Sought: a crystal, out of 9 crystals that contain cobalt, whose elastic constant C11 is within 9.0 GPa of 39.3 GPa. Method: PET-OMat-S. Program: UPET. One candidate per run. Table: volume per atom of the candidates, from earlier calculations.

| candidate | structure | volume per atom (Å³) |
|---|---|---|
| Mn3Co3Si2 | P-4m2 | 11.3 |
| NbCo3 | Cu3Au type | 12.1 |
| Zr4Co4Sb3As | P-43m | 18.4 |
| Ga2CoTe4 | P-42m | 30.7 |
| Al4CoNi | R-3m | 15.2 |
| TiCo6W | P-6m2 | 11.5 |
| Ti2AlCo | P4/mmm | 14.7 |
| TiCo8W3 | P3m1 | 12.1 |
| Co3Ni2Si10 | R-3m | 12.9 |

Trend for crystals that contain cobalt from earlier results: larger volume per atom, mostly lower elastic constant C11. The search follows this trend. Run 1: Al4CoNi, elastic constant C11 167.0 GPa. This is too high, so a crystal with a larger volume per atom is next: Zr4Co4Sb3As, with a volume per atom of 18.4 Å³. It gives 267.9 GPa. The rule fails for Zr4Co4Sb3As, whose result is further from the target. The volume per atom is not all that counts. Since the result exceeds the target, the search turns to Ga2CoTe4, whose volume per atom is larger, at 30.7 Å³. Its result is 42.6 GPa. This crystal satisfies the tolerance for the target value 39.3 GPa, which ends the search after three runs.